The task is to find, among 9 crystals of space group Pa-3, one whose elastic constant C44 equals 102 GPa to within 3 GPa. Candidates are calculated one after another with PBEsol, using VASP 6.6.1.

Earlier calculations provide the formation energy of each candidate, as listed below.

| candidate | formation energy (eV/atom) |
|---|---|
| PtSe2 | -0.24 |
| RuO2 | -1.11 |
| CuS2 | -0.19 |
| RuSe2 | -0.49 |
| OsTe2 | -0.12 |
| OsS2 | -0.51 |
| RhSe2 | -0.46 |
| ZnSe2 | -0.34 |
| FeSe2 | -0.45 |

For crystals of space group Pa-3, earlier work suggests a general tendency: where the formation energy is higher, the elastic constant C44 is mostly lower. The search makes use of this.

The first calculation, for ZnSe2, yields 39 GPa.

Too low, then. Moving to a lower formation energy leads to RuSe2 (-0.49 eV/atom), for which the calculation returns 84 GPa.

Linear estimation gives a formation energy of about -0.55 eV/atom for the target. Among the candidates left, OsS2 lies nearest at -0.51 eV/atom, and its result is 118 GPa.

No crystal emerged from this search. According to the results and the rule that steered it, the crystal in question ought to have a formation energy of between -0.51 eV/atom and -0.49 eV/atom, but none of the candidates still untried lies there. The nearest value, 118 GPa, belonged to OsS2.